The question now is at which strain along [1-100] under uniaxial stress the transverse strain of GaInCu2O4 (P-3m1) reaches 0.7 %, to within 0.1 %. I answer it with PBEsol calculations in VASP. For this question I work with the settings -2.4, -1.2, +1.2 and +2.4 % only, because those are the ones at which a run can be done.

At -1.2 % I obtain 0.3 %.

So far the result is too low, and I know that a crystal that is stretched in one direction usually shrinks across it. That points me to -2.4 %. It gives 0.7 %.

This is near enough to 0.7 %, and the search is finished.